Which of 11 crystals of space group Pmm2 that contain phosphorus has a maximum zone-centre phonon frequency without LO shift of 328 cm⁻¹, within 10 cm⁻¹? The maximum zone-centre phonon frequency without LO shift is calculated for one candidate at a time, with PBEsol in the unnamed code.

The candidates and their known mean atomic masses are listed below.

| candidate | mean atomic mass (u) |
|---|---|
| Ga6Sb5P | 88 |
| In6Sb3AsP2 | 99 |
| AlTlAsP | 84 |
| Al2B4AsP5 | 27 |
| AlAsPN | 37 |
| AlInAsP | 62 |
| Al5InP6 | 36 |
| GaIn3P4 | 67 |
| Ga6Sb3AsP2 | 77 |
| Al3GaAsP3 | 40 |
| AlGaPN | 35 |

For crystals of space group Pmm2 that contain phosphorus, earlier results link the mean atomic mass and the maximum zone-centre phonon frequency without LO shift. A higher mean atomic mass mostly means a lower maximum zone-centre phonon frequency without LO shift. The choice of candidates follows this rule. We start with Al5InP6, which gives 452 cm⁻¹. Since the value is too high, we move to a higher mean atomic mass. The candidate is AlInAsP (62 u), which gives 399 cm⁻¹. A straight line through the last two results puts the target at a mean atomic mass of about 97 u. Of the candidates left, In6Sb3AsP2 comes nearest, with 99 u. It gives 288 cm⁻¹. Since the value is too low, we move to a lower mean atomic mass. The candidate is Ga6Sb5P (88 u), which gives 333 cm⁻¹. This crystal is the one we looked for. The search ends here.